### The mean nearest-neighbour distance of Cu (fcc) as a function of pressure

For Cu (fcc), the pressure is sought at which the mean nearest-neighbour distance equals 2.534 Å within a tolerance of 0.004 Å. The mean nearest-neighbour distance is calculated with MEAM using LAMMPS 22 Jul 2025. Calculations are available only at 0, 4, 8 and 16 GPa.

A first calculation at 0 GPa yields 2.555 Å. So far the result is too high. It is known that pressure usually brings the atoms closer together. The search therefore moves to 8 GPa, and the result there is 2.513 Å. A straight line through the two most recent results suggests the target near 4.0 GPa. The closest available setting is at 4 GPa, and there the value is 2.533 Å. This lies within the tolerance, and no further runs are required.